This search concerns WMoSi2O8 (Immm): which strain along [010] under uniaxial stress brings its density to 6.45 g/cm³, within 0.01 g/cm³? Each run is a calculation with SevenNet-0 in SevenNet. Only the settings 0, +1.2, +2.4 and +3.6 % are available for runs.

A first run is made at +2.4 %. It gives 6.39 g/cm³. As stretching a crystal usually lowers its density, and the present result is too low, the setting +1.2 % lies on the appropriate side. Its run gives 6.45 g/cm³. Since this is within the tolerance, the search is closed, having taken two runs in total.